The task: find, among 13 crystals of space group Cm that contain phosphorus, a crystal whose density is 7.35 g/cm³ within 0.10 g/cm³. We run SevenNet-0 in SevenNet, one candidate at a time.

Here is the mean atomic mass of every candidate, which we know beforehand.

```
candidate     mean atomic mass (u)
AlGa2P3                         43
AlGa2AsP2                       51
In6As5P                         91
Al6Ga2SbP7                      40
Ga3InSb2P2                      79
Al3In3SbAs4P                    73
Ga3InSb2AsP                     84
Ga4AsP3                         56
In6PN5                          66
Nb4As3P                         78
Al6PN5                          22
Ga6PN5                          43
Al2AsP                          40
```

We can use what is known for crystals of space group Cm that contain phosphorus. In earlier results, those with a higher mean atomic mass mostly had a higher density, so that is how we pick.

Starting with Ga6PN5, we get 5.46 g/cm³. Too low. We move to a higher mean atomic mass and take Nb4As3P, with 78 u, which gives 7.42 g/cm³. That matches the target 7.35 g/cm³ within the tolerance, so this is the crystal we wanted.